**What thickness of a film with (10-10) faces gives AlAs (wurtzite) the ionisation energy we want?**

We want the thickness of a film with (10-10) faces at which AlAs (wurtzite) has an ionisation energy of 5.66 eV, to within 0.02 eV, and we find it with r2SCAN calculations in GPAW. The possible settings are 3.5, 6.9, 10.4 and 13.9 Å. Runs at other values are not an option.

A first calculation at 13.9 Å yields 5.58 eV.

The opening run sat at one end of the range of settings, and its value was too low. With only one direction left to explore, we move to 6.9 Å, which produces 5.66 eV.

This meets the target of 5.66 eV within the tolerance, so no further runs are needed. In all, the search took two runs.